This entry seeks the biaxial strain in the (0001) plane at which BaTiO3 (R3m) has a volume per atom of 13.13 Å³. A deviation of 0.06 Å³ is accepted. The runs use PBE in VASP. The permitted settings are -2.4, -1.2, 0, +1.2 and +2.4 %. Runs at other settings are not possible.

The first run, at 0 %, gives 13.37 Å³. It is known that stretching a crystal usually gives it more volume. The value reached so far is too high. The next run therefore uses -2.4 %. Its result is 12.83 Å³. A linear estimate from the last two runs puts the target near -1.1 %. The run is made at -1.2 %, the closest setting. The result is 13.10 Å³. This is close enough to the target. No further runs are needed.